**Target band gap within a group of crystals of space group I-4 that contain tellurium**

Among 12 crystals of space group I-4 that contain tellurium, which one has a band gap of 1.8 eV, within 0.1 eV? LDA calculations in GPAW are run for one candidate at a time. Geometries were not relaxed here. They were taken from a relaxation with PBEsol. The mean atomic mass of each candidate is already known:

```
candidate   mean atomic mass (u)
Zn5Te4Se                   91.63
ZnCdSiTe4                 102.33
MgZnCd2Te4                103.11
CaGaInTe4                 105.00
Hg5Te4Se                  159.23
Mg5Te4Se                   71.09
GaInHgTe4                 127.93
Cd5Te4Se                  115.14
Li2AlGaTe4                 77.62
GaInCdTe4                 115.34
CdCu2GeTe4                102.82
MgGaInTe4                 102.75
```

For crystals of space group I-4 that contain tellurium, earlier results indicate that the band gap is mostly smaller where the mean atomic mass is higher. The search uses this to decide which candidate to try.

1. MgZnCd2Te4 is calculated first. It gives 1.0 eV.
2. Too low, so the search moves to a lower mean atomic mass. Mg5Te4Se has 71.09 u and gives 2.2 eV.
3. A linear estimate from the last two results gives a mean atomic mass of about 81.76 u. The nearest candidate left is Li2AlGaTe4 (77.62 u). Result: 1.7 eV.

Result: Li2AlGaTe4, with 1.7 eV. This meets the target.